For BaRuO3 (P6_3/mmc), we want the biaxial strain in the (0001) plane at which its mean nearest-neighbour distance equals 2.178 Å within 0.002 Å. Runs with PET-OMAD-S in UPET settle this. The settings available for the runs were -1.5, 0, +1.5 and +3 %, and no others.

We start at +1.5 %, which gives 2.169 Å. The value so far is too low. Since stretching a crystal usually moves its atoms apart, the next setting should lie on the side that corrects this, so we try +3 %, which gives 2.179 Å. The result is within the tolerance, so the search is complete after two runs in total. To hit 2.178 Å exactly, interpolation between the runs suggests about +2.85 %.